The question here is at which strain along [100] under uniaxial stress the volume per atom of In2AsP (Cm) reaches 28.009 Å³, within 0.020 Å³. Calculations with MACE-MPA-0 in MACE 0.3.16 are used to answer it. Within this work, runs are possible at -2, -1, 0, +1 and +2 % and at no other settings.

The first run, at 0 %, gives 28.104 Å³. It is known that stretching a crystal usually gives it more volume. With the present value too high, the next run therefore uses −2 %, which yields 27.898 Å³. A straight line through the last two runs reaches the target at about −0.9 %. The nearest available setting is −1 %, and it gives 28.003 Å³. With this value inside the tolerance, the search is complete after three runs.